Finding the share of Zn replaced by Cd at which Zn5Te2Se2S (Cm) reaches a target density

The goal is to find the share of Zn replaced by Cd that brings the density of Zn5Te2Se2S (Cm) to 5.37 g/cm³, with a tolerance of 0.02 g/cm³. Each run is a Stillinger-Weber calculation in LAMMPS 22 Jul 2025. In this exercise, calculations are limited to 0, 20, 60 and 80 %.

We start at 80 % and get 5.64 g/cm³. With 60 %, the next run gives 5.57 g/cm³. This is the only direction left, because the first run used the last setting at one end of the range and its value was too high. The linear estimate from the last two runs is about 3 %. Of the available settings, 0 % is nearest. It gives 5.23 g/cm³. A linear estimate based on the last two runs points to about 25 %. We take the nearest available setting, 20 %, which gives 5.36 g/cm³. The result is within the tolerance, and the search is finished after four runs.